Let us find, among 12 crystals that contain phosphorus, one whose effective electron mass is 0.294 mₑ within 0.010 mₑ. We calculate the candidates one by one with TPSS in VASP. The atomic positions and cell shapes were taken from a relaxation with PBEsol. The table below lists the band gap of each candidate, known from earlier calculations.

| candidate | structure | band gap (eV) |
|---|---|---|
| Ga4As3P | Pmm2 | 0.947 |
| Al4As3P | Pmm2 | 1.370 |
| AlInP2 | P3m1 | 1.565 |
| GaAlP2 | P3m1 | 1.593 |
| GaB3P2N2 | P3m1 | 0.602 |
| Al3As2P | P3m1 | 1.436 |
| LuPO4 | P6_222 | 5.601 |
| InBSbP | R3m | 0.460 |
| AlGaSbP | Pmm2 | 0.376 |
| YPO4 | P6_222 | 5.923 |
| Al3GaIn2P6 | P31m | 1.622 |
| Al3In2P5 | R3m | 1.155 |

Among crystals that contain phosphorus, a larger band gap has mostly gone with a larger effective electron mass in earlier results, which tells us where to look. The first candidate is AlGaSbP. Its effective electron mass comes out as 0.154 mₑ. Being below the target, the result points to a larger band gap. For Al3GaIn2P6 (band gap 1.622 eV), the calculation gave 0.331 mₑ. Drawing a straight line through the last two points, we expect the target near a band gap of 1.362 eV. The closest candidate left is Al4As3P, at 1.370 eV. Its result is 0.300 mₑ. This crystal meets the target, and we have found it after three runs.